A hunt through crystals that contain hafnium for a given band gap

Can one of 11 crystals that contain hafnium reach a band gap of 2.647 eV? A match within 0.200 eV counts. We test candidates one after another with PBEsol, run in Quantum ESPRESSO 7.5. The structures themselves were not relaxed here. That was done before, with PBE.

We already know the mean atomic mass of all candidates. Here it is.

```
candidate	mean atomic mass (u)
HfTiSi4 (F222)	56.45
ZrHfTiO6 (P3m1)	45.95
HfSi (Cmmm)	103.29
Li4Hf2WMoO12 (C2)	42.83
ZrHfSi2O8 (I-4)	37.82
HfCr2CN2 (P3m1)	53.75
HfTiSi2O8 (I-4m2)	34.21
HfNi2Si2 (I4/mmm)	70.41
ZrHfGe2S8 (P2)	55.95
Zr3HfO8 (C2/c)	48.35
La4Hf3O12 (R-3)	67.53
```

Among crystals that contain hafnium, a higher mean atomic mass mostly goes with a smaller band gap, according to earlier results. The search uses this to pick the next candidate.

We start with ZrHfTiO6. The result is 1.835 eV. Too low. ZrHfSi2O8 has a lower mean atomic mass, namely 37.82 u, so it comes next. It gives 4.224 eV. Draw a straight line through the last two points. It reaches the target at a mean atomic mass of roughly 43.19 u. Li4Hf2WMoO12, at 42.83 u, is the closest match left. It gives 2.778 eV. The result is within the tolerance of the target value. This crystal is the answer.